This report covers a search for the share of Cd replaced by Zn that gives CdS (zinc blende) a band gap of 1.70 eV within 0.05 eV, based on PBEsol calculations in the unnamed code. Only 0, 25, 50, 75 and 100 % are available as settings for the runs.

Run 1 at 100 %: 2.09 eV.

Setting 75 % was chosen next. The first run, at the end of the available range, had given a value above the target, which leaves only settings on one side. The run with 75 % gives 1.72 eV. That meets the target of 1.70 eV within the set tolerance, so no further runs are needed.